## Target longitudinal speed of sound in crystals of three elements

Task: find which of 11 crystals of three elements has a longitudinal speed of sound of 5.44 km/s, within 0.10 km/s. Longitudinal speed of sound calculated one candidate at a time with MACE-MPA-0 in MACE.

Mean atomic mass is available for every candidate:

| candidate | structure | mean atomic mass (u) |
|---|---|---|
| Cu3BiTe4 | I-42m | 113.8 |
| WSiC2 | P-4m2 | 59.0 |
| Lu2Sn2O7 | Fd-3m | 63.6 |
| LiInO2 | P-6m2 | 38.4 |
| TiAl3Co2 | P-3m1 | 41.1 |
| Zn2In2O5 | P6_3/mmc | 48.9 |
| AlCoAg | I4mm | 64.6 |
| ScInSe3 | Cm | 79.3 |
| HfPbO3 | P4/mbm | 86.7 |
| MgZn4S5 | Imm2 | 44.6 |
| ScNbO2 | R-3m | 42.5 |

The choice of candidates relies on earlier results for crystals of three elements, in which a higher mean atomic mass has mostly come with a lower longitudinal speed of sound.

1. The first candidate, ScInSe3, gives 3.04 km/s.
2. To bring the result up, TiAl3Co2 is calculated next, with a lower mean atomic mass of 41.1 u. It gives 5.82 km/s.
3. Estimate by straight line: mean atomic mass ≈ 46.3 u. Next MgZn4S5 (44.6 u): 5.41 km/s.

This is the crystal sought. Search closed.